To find a crystal with a formation energy of -3.104 eV/atom, within 0.100 eV/atom, candidates from a set of 11 crystals that contain lanthanum are calculated one by one. The calculations use PBEsol in VASP.

Earlier calculations give the volume per atom for every candidate, as shown in the following table.

\begin{tabular}{lrr}
\hline
candidate & structure & volume per atom (Å³) \\
\hline
La2TeSO2 & Aem2 & 20.75 \\
CaLaAlO4 & I4mm & 11.94 \\
LaCeRu2Sn2 & P-6m2 & 21.81 \\
LaZnPd2 & P6\_3/mmc & 19.70 \\
La2AuSi3Ge3 & Amm2 & 21.01 \\
La2ScIn9 & P-3m1 & 24.81 \\
Ca3LaTa3O12 & R3m & 12.58 \\
La4MgZnO8 & Cmmm & 13.43 \\
La4O & Pm-3m & 26.54 \\
LaGa2BiO6 & P-3m1 & 13.73 \\
LaY2ScO6 & Cm & 13.39 \\
\hline
\end{tabular}

Within crystals that contain lanthanum, previous results show a link between the two properties: a larger volume per atom mostly means a higher formation energy. The next candidate is chosen with this in mind. The search begins with CaLaAlO4, which gives -3.317 eV/atom. That is below the target. The next candidate therefore has a larger volume per atom: Ca3LaTa3O12, at 12.58 Å³, which gives -3.125 eV/atom. This is the crystal that was looked for, found after two runs.